Target minimum direct gap for SiO2 (rutile), varying the biaxial strain in the (110) plane

Target: a minimum direct gap of 4.673 eV for SiO2 (rutile), within 0.050 eV, to be reached by adjusting the biaxial strain in the (110) plane. Runs use PBEsol in VASP 6.6.1. Runs are possible only at 0, +1, +2 and +3 %.

Starting at 0 %: 5.318 eV.

The first run used an extreme setting and gave a value that is too high, so only settings on one side remain. Next is +2 %, which gives 4.686 eV. The search ends with this run, as the result lies within the tolerance.